## Matching a target band gap among crystals that contain magnesium

The aim was to find which of 8 crystals that contain magnesium had a band gap of 2.19 eV, within 0.06 eV. The band gap was calculated with r2SCAN+rVV10 in the unnamed plane-wave code, one candidate at a time. Before these calculations, all structures had been relaxed using PBE.

For all candidates, the mean atomic mass had been known in advance:

```
candidate         mean atomic mass (u)
MgCdTe2 (R3m)                    97.98
MgBe3O4 (Amm2)                   14.42
MgZn2O3 (P2/m)                   33.84
MgSnBi2O6 (Cm)                   65.70
MgZn2O3 (P2_1/m)                 33.84
Mg3CdGe4O8 (Pm)                  37.74
MgZnO2 (P3m1)                    30.42
MgZn2O3 (P-3m1)                  33.84
```

Since earlier results for crystals that contain magnesium had mostly paired a higher mean atomic mass with a smaller band gap, this relation was used to pick the next candidate.

First, Mg3CdGe4O8 was calculated, giving 1.74 eV.

The result fell short of the target, and MgZnO2, whose mean atomic mass was 30.42 u, was chosen for its lower mean atomic mass. It gave 2.16 eV.

This was the crystal that had been looked for, and the search ended.